# Finding the share of Mg replaced by Be at which MgC2 (rutile) reaches a target density

To find the share of Mg replaced by Be at which the density of MgC2 (rutile) is 1.92 g/cm³, within 0.01 g/cm³, I ran a series of calculations with r2SCAN+rVV10 in the unnamed plane-wave code. Bear in mind that the calculations can be set up at 0, 25, 50, 75 and 100 % and at no other settings.

To begin with I tried 100 %, which gave 1.90 g/cm³. With the first run at the very end of the range and its value too low, there was just one direction left to go. 50 % came next and gave 2.01 g/cm³.

With the target somewhere between the results at 50 % and 100 %, I chose 75 %, between the two, and obtained 1.97 g/cm³. No setting reached the target in the end. 75 % and 100 % are neighbours among the available settings, and 1.92 g/cm³ lies between their results, yet neither result falls within the tolerance. The closer of the two is 100 %, with 1.90 g/cm³, and a straight line between them reaches the target at about 93 %.

The runs I mentioned are gathered in the following table, in the same order as I ran them.

| share replaced (%) | density (g/cm³) |
|---|---|
| 100 | 1.90 |
| 50 | 2.01 |
| 75 | 1.97 |